At which share of S replaced by Se does Bi2Sb2Te3S3 (Cm) attain a band gap of 0.283 eV, within 0.006 eV? The question was addressed by a series of PBE+D3(BJ) calculations in GPAW. Of all conceivable settings, runs are possible only at 0, 16.7, 50 and 83.3 %.

The search was started at 50 %, where a value of 0.302 eV was obtained. Being above the target, this value calls for a second run to show which way to go. At 16.7 %, 0.359 eV was obtained. The last step went the wrong way, so the next run was placed on the other side, at 83.3 %. It gave 0.280 eV. The required value of 0.283 eV is reproduced within the tolerance. No further settings were tried. If exactly 0.283 eV is required, interpolation between the runs gives a setting of about 78.8 %.